We look for a crystal among 12 crystals that contain sodium whose formation energy is -2.6522 eV/atom, within 0.1000 eV/atom. The formation energy is calculated with PBE, using the unnamed plane-wave code, for one candidate after the other.

Earlier calculations give the volume per atom for every candidate, as shown in the following table.

| candidate | structure | volume per atom (Å³) |
|---|---|---|
| Na4Zn4AsP3 | P-43m | 19.772 |
| Na6BiSb | P-6m2 | 30.733 |
| NaLiAl2O4 | C222_1 | 11.907 |
| Na5Li2AgO4 | C2/m | 14.811 |
| Na2Pb7 | P-3m1 | 34.847 |
| NaSr2LaTi4O12 | P-42m | 11.989 |
| BaNaTiBiO6 | F-43m | 13.672 |
| Na3CuBr4 | P-43m | 32.439 |
| KNaSn7 | P3m1 | 31.123 |
| Na4Mg2CS2 | P4/mmm | 20.708 |
| NaLaTi2O6 | P4/mmm | 11.906 |
| NaTa3Zn2O10 | P4/mmm | 14.277 |

Among crystals that contain sodium, earlier results suggest that the formation energy is mostly higher when the volume per atom is larger. The search makes use of this trend.

The first candidate is Na5Li2AgO4, with a formation energy of -1.0872 eV/atom. Too high. The next choice is NaLiAl2O4, with a smaller volume per atom of 11.907 Å³, and it yields -2.6210 eV/atom. This crystal is the one we were looking for, so the search ends after two runs.